Selection by Young's modulus within a set of crystals of four elements

This search covers 12 crystals of four elements. The target is a Young's modulus of 315 GPa, within 10 GPa. PET-OMAD-S calculations in UPET are run for one candidate at a time. For each candidate, the formation energy is already available from earlier calculations. These values are collected in the following table.

| candidate | structure | formation energy (eV/atom) |
|---|---|---|
| ZrHf3CN3 | Amm2 | -1.7662 |
| Sc2Ta2GaAs | F222 | -0.5660 |
| Zn3CdSe3S | R3m | -0.6623 |
| NaAg2SbS4 | I-42m | -0.3302 |
| Ti3TaSi2Ge2 | Pmmm | -0.4755 |
| Cu2GeSnP4 | I-4 | -0.0287 |
| K2Be2BiAs | P-6m2 | -0.1824 |
| Pb4TeSe2S | P3m1 | -0.3348 |
| Mg2BeHg2Te5 | R3m | -0.3935 |
| YSc2AlN4 | R3m | -1.7536 |
| Al4Ga2Sb3As3 | Cm | -0.2329 |
| Sn2Pb2Se3S | I4/mmm | -0.4851 |

Within crystals of four elements, the formation energies and Young's moduli from earlier results mostly move in opposite directions. A higher formation energy thus points to a lower Young's modulus. This guides which candidate is tried next.

First, NaAg2SbS4 is calculated. The result is 23 GPa.

The result falls short of the target. So we choose YSc2AlN4, whose formation energy is lower at -1.7536 eV/atom. Its result is 312 GPa.

YSc2AlN4 gives 312 GPa, which meets the target. Two runs were made in all.